At which biaxial strain in the (11-20) plane does the mean nearest-neighbour distance of Ir (hcp) equal 2.7015 Å, within 0.0020 Å? The question is answered by OFR2 calculations in VASP. The setting can take only the values 0, +1.2, +2.4 and +3.6 %, and no others are available for calculation.

The initial run is made at 0 % and gives 2.7111 Å. At the limit of the range the value obtained was higher than required. The search therefore moves inward to +2.4 %, for which the calculation gives 2.6819 Å.

Drawing a straight line through the two latest results gives about +0.8 % for the target. The run is made at +1.2 %, the nearest available setting, and yields 2.7023 Å. This satisfies the tolerance. In total the search comprised three runs.